**Matching a target work function within films that contain gallium**

This search goes through 10 films that contain gallium to find one with a work function of 4.618 eV, within 0.010 eV. The work function is calculated for one candidate at a time, using PBEsol in VASP.

Earlier calculations give the mean nearest-neighbour distance for each candidate:

| candidate | crystal structure | film | mean nearest-neighbour distance (Å) |
|---|---|---|---|
| AlGa2As3(001) | – | 8 Å, Ga at the surface | 2.6116 |
| GaPd2Sb(100) | Pmn2_1 | 3.7 Å | 2.4534 |
| GaIn3Bi4(001) | I-42m | 14.7 Å | 2.9821 |
| Ga2Cu(001) | P4/mmm | 5.8 Å | 2.6155 |
| GaNi2Sb(100) | Pmn2_1 | 3.7 Å | 2.3938 |
| Ti2Al3Ga3(100) | – | 8 Å, Al at the surface | 2.6605 |
| Sc3Ta3AlGa3In2(110) | – | 7 Å, In at the surface | 2.7348 |
| AlGaInN3(11-20) | P3m1 | 7.6 Å | 2.0385 |
| Ga2AsP(001) | C2/m | 13.4 Å | 2.3818 |
| AlGaBSb3(11-20) | P3m1 | 6.2 Å | 2.3796 |

For films that contain gallium, earlier results suggest that the mean nearest-neighbour distance and the work function tend to move in opposite directions: a larger mean nearest-neighbour distance mostly means a smaller work function. That guides which candidate to try.

First up is Ga2Cu(001), with a work function of 4.470 eV. The result is below the target, so we move to a smaller mean nearest-neighbour distance and try GaNi2Sb(100), at 2.3938 Å. It gives 4.509 eV. Since that falls short, we go for a smaller mean nearest-neighbour distance. Ga2AsP(001), with a mean nearest-neighbour distance of 2.3818 Å, gives 4.480 eV. The result for Ga2AsP(001) moved away from the target, against the rule of thumb, so the mean nearest-neighbour distance is not all that counts here. We carry on with the search. To bring the value up, we choose a crystal with a smaller mean nearest-neighbour distance, namely AlGaInN3(11-20) (2.0385 Å). The result is 4.619 eV. The result falls inside the tolerance, so this crystal is the one we were after.